We search for the strain along [100] under uniaxial stress that gives Ge2SeS (P2_1/m) a minimum direct gap of 1.087 eV within 0.006 eV. The minimum direct gap is calculated with rev-vdW-DF2 in Quantum ESPRESSO. Only the settings -2.4, -1.6, -0.8 and 0 % are available for calculation.

A first calculation at 0 % gives 1.109 eV.

At the starting setting, which lies at one end of the range, the value came out too high. All remaining candidates lie on one side of this setting. Of these, -1.6 % was run next. Its result is 1.048 eV.

A linear estimate from the last two runs places the target near -0.58 %. The run at -0.8 %, the nearest available setting, gives 1.090 eV.

This is within the tolerance. The search is complete.

The table below summarizes the runs described above in their original sequence.

| strain (%) | minimum direct gap (eV) |
|---|---|
| 0 | 1.109 |
| -1.6 | 1.048 |
| -0.8 | 1.090 |